Calculations with PET-OMat-S in UPET were performed for one candidate at a time, to identify which of 11 crystals of three elements has an elastic constant C11 of 206.2 GPa within 8.0 GPa. The candidates and their volumes per atom, as obtained in earlier calculations, are as follows.

```
candidate          volume per atom (Å³)
ZrHf4N5 (I4/mmm)                 11.746
V2GeSn (P3m1)                    19.413
CoAgSn2 (P-3m1)                  20.316
Cu2AgSn (Heusler)                16.120
Cd4Se3S (P3m1)                   28.943
CaRh2O6 (P-31m)                  12.990
MnFe2Pt9 (P4/mmm)                14.984
Zr2NiPd (P4/mmm)                 17.568
CoPdSn2 (P-3m1)                  18.878
Cu3SbTe4 (Pm-3m)                 23.819
LiGaS2 (R-3m)                    16.788
```

For crystals of three elements, earlier results indicate that the elastic constant C11 tends to be lower when the volume per atom is larger. This was used to select the next candidate.

First, V2GeSn was calculated. The result is 70.2 GPa.

To raise the result, a candidate with a smaller volume per atom was selected: CaRh2O6, with 12.990 Å³. It gives 201.0 GPa.

The result matches the target of 206.2 GPa within the tolerance, so this is the crystal sought.